# Finding the biaxial strain in the (010) plane at which LuSbPNF2 (Pm) reaches a target density

The task is to find the biaxial strain in the (010) plane at which LuSbPNF2 (Pm) has a density of 5.64 g/cm³, to within 0.01 g/cm³. Each run uses PET-OMat-S in UPET. Runs can only be done at 0, +0.8, +1.6 and +2.4 %. Nothing in between is available.

The first run, at 0 %, gives 5.72 g/cm³.

We know that stretching a crystal usually lowers its density. With the value so far too high, the next setting to try is +0.8 %. It gives 5.64 g/cm³.

With 5.64 g/cm³ at +0.8 %, the target is reached.